This entry follows a search through 13 crystals of space group Pmm2 for a formation energy of -3.4976 eV/atom, within 0.1000 eV/atom. Each candidate is calculated in turn with LDA, using VASP 6.6.1.

Earlier calculations give the mean nearest-neighbour distance of each candidate, listed below.

```
candidate	mean nearest-neighbour distance (Å)
ZrTaSiGe	2.63
NaTiSeS	2.43
Zr3SiO8	1.92
HfTaNb2N4	2.18
ZrTiTa2Si4	2.60
ZrPtSiGe	2.56
Ga2In2SbAs3	2.52
Si11Ge	2.35
Be2Cd2SeS3	2.27
AlGaIn2Sb4	2.68
NbAlPb2O6	2.03
YSc2InN4	2.24
Al3Ga3As2P4	2.37
```

Among crystals of space group Pmm2, a larger mean nearest-neighbour distance has mostly gone with a higher formation energy in earlier results, and the search uses that as a guide. Starting with Ga2In2SbAs3, we get -0.1853 eV/atom. Too high. We move to a smaller mean nearest-neighbour distance and try Zr3SiO8 (1.92 Å), which gives -3.4848 eV/atom. This is the crystal the search was after, found after two runs.